The pressure at which the maximum atomic spin moment of SrFePbBiO6 (F-43m) reaches 2.37 μB, within 0.01 μB, is determined from calculations with PBEsol in VASP 6.6.1. The set of settings for which runs are possible is limited to 0, 3, 6 and 9 GPa.

The first calculation, at 6 GPa, gives 2.34 μB. With the value too low and the direction of change not yet known, a second setting, 0 GPa, is tried. This gives 2.41 μB.

Assuming a linear dependence between the last two points, the target would be reached at about 3.4 GPa. At 3 GPa, the nearest setting available, 2.37 μB is obtained. Since the deviation from 2.37 μB is within the tolerance, this setting was accepted and the search was terminated after three runs.